We search for the share of La replaced by Y that brings the static permittivity of LaCuO2 (R-3m) to 11.84 within 0.10, using r2SCAN in the unnamed plane-wave code. We can run calculations only at 0, 33.3, 66.7 and 100 %.

We start at 66.7 % and obtain 11.30. That is too low, and one run does not show which way to go, so the second run uses 0 %. It gives 12.26. A linear estimate from the last two results points to roughly 29 %, so the next run goes to 33.3 %, the closest available setting, and returns 11.83. The result lies within the tolerance, which ends the search after three runs.

All runs described so far appear in the table below in the order they were made.

```
share replaced (%)  static relative permittivity
66.7                                       11.30
0                                          12.26
33.3                                       11.83
```